To find which of 10 films that contain silver reaches an ionisation energy of 5.8 eV, to within 0.1 eV, the candidates go through PBE calculations in VASP one at a time. The structures themselves come from an earlier relaxation with PBEsol.

The table shows the band gap for every candidate, taken from earlier calculations.

```
candidate       crystal structure                     film  band gap (eV)
Ag8SO3(111)                     –   11 Å, S at the surface          0.653
CuAgS(100)                   Cmcm                    5.9 Å          1.687
Ag2O(111)                       –   11 Å, O at the surface          0.411
Ag8SeO3(111)                    –  11 Å, Se at the surface          0.667
AgHF2(11-20)                 R-3m                    7.4 Å          1.904
AgBr(11-20)              wurtzite                   17.4 Å          1.419
NaAgO(110)           half-Heusler                    5.9 Å          0.406
Na3Ag2Cl5(001)                  –  14 Å, Ag at the surface          1.745
YAgTe2(100)               P-42_1m                   17.3 Å          0.673
LiAg2Br3(010)                Cmmm                    8.4 Å          0.967
```

A pattern from earlier results for films that contain silver helps here: those whose band gap is larger mostly have an ionisation energy that is higher.

The first candidate is LiAg2Br3(010), with an ionisation energy of 4.9 eV. The result is too low. Aiming higher, we pick a candidate with a larger band gap, namely Na3Ag2Cl5(001) with 1.745 eV, and obtain 5.8 eV. That matches the target of 5.8 eV within the tolerance, so the search ends with this crystal.